# Finding the biaxial strain in the (0001) plane that gives Ti6Si2B (P-62m) the wanted volume per atom

We want to find the biaxial strain in the (0001) plane at which Ti6Si2B (P-62m) has a volume per atom of 14.443 Å³, give or take 0.020 Å³. To find it, we run r2SCAN in the unnamed plane-wave code. Runs exist for -0.8, 0, +0.8 and +1.6 %. Those are the only settings we can pick from.

The first run, at 0 %, gives 14.582 Å³. The value so far is too high. We know that stretching a crystal usually gives it more volume, so the next setting should lie on the side that corrects this. That points to -0.8 %, which gives 14.443 Å³. This is close enough to the target of 14.443 Å³, and we can stop.